Tuning the transverse strain of Er (fcc) by strain along [001] under uniaxial stress

We searched for the strain along [001] under uniaxial stress that brings the transverse strain of Er (fcc) to 0.42 % within 0.06 %, calculating each setting with MACE-MPA-0 in MACE. The available runs are restricted to -1.6, -0.8, +0.8 and +1.6 %, and intermediate settings were not computed.

Starting at -0.8 %, we obtain 0.28 %.
Given that a crystal that is stretched in one direction usually shrinks across it, a value that is too low points toward -1.6 %, and the run there gave 0.60 %.
Since the target of 0.42 % lies between the results for -1.6 % and -0.8 %, which are neighbours among the available settings, and neither is within the tolerance, the search finds no suitable setting. The best is -0.8 % with 0.28 %. A straight line through both results meets the target near -1.15 %.